To locate the strain along [0001] under uniaxial stress that brings the mean nearest-neighbour distance of Ga2In2AsP3 (R3m) to 2.472 Å (tolerance 0.002 Å), we carried out a series of MACE-MPA-0 calculations with MACE 0.3.16. Calculations are available only at the following settings: -3, -1.5, 0, +1.5 and +3 %.

At +3 %, the calculation gives 2.491 Å.

Because stretching a crystal usually moves its atoms apart, a value that is too high indicates on which side the target lies. The next run was therefore made at 0 % and yielded 2.471 Å.

This agrees with the target of 2.472 Å within the tolerance, and the search ends after two runs.